Which number of layers gives CuCl (P4_2/ncm) a minimum direct gap of 2.573 eV within 0.020 eV? Runs with PBE+D3(BJ) in VASP answer this. The available settings are limited to 1, 2, 3 and 4 layers.

Run 1 at 2 layers: 2.360 eV. Too low, direction unknown from one run. Second run at 1 layer gives 2.572 eV. That matches 2.573 eV within tolerance, and the search stops here, after two runs.